# Dependence of the mean nearest-neighbour distance of BaSrTi2O6 (P4/mmm) on pressure

To locate the pressure that brings the mean nearest-neighbour distance of BaSrTi2O6 (P4/mmm) to 2.123 Å (tolerance 0.002 Å), we carried out a series of rigid-ion Morse calculations with LAMMPS 22 Jul 2025. Calculations are available only at the following settings: 0, 3, 6 and 12 GPa.

The search started at 0 GPa with a result of 2.134 Å. It is known that pressure usually brings the atoms closer together. As the value so far was too high, the search moved to 6 GPa, where the result was 2.111 Å.

Drawing a straight line through the two most recent runs gives an estimate of about 2.9 GPa. The nearest setting available is 3 GPa, which yields 2.122 Å. This lies within the tolerance of the target value, and the search therefore stops here.

All of the calculations discussed in this section are listed below in the order of execution.

| pressure (GPa) | mean nearest-neighbour distance (Å) |
|---|---|
| 0 | 2.134 |
| 6 | 2.111 |
| 3 | 2.122 |